Finding the biaxial strain in the (0001) plane at which AlIn3P4 (R3m) reaches a target in-plane stress

To find the biaxial strain in the (0001) plane at which the in-plane stress of AlIn3P4 (R3m) is 1.489 GPa, within 0.300 GPa, I ran a series of calculations with PET-OMAD-S in UPET. Bear in mind that the calculations can be set up at -2, -1, +1 and +2 % and at no other settings.

The first setting was -1 %, with a result of -1.464 GPa. Since the value was too low and more stretching needs more tensile stress, the sensible next step was +1 %. It gave 1.373 GPa. Since this lies within the tolerance, the search was complete after two runs.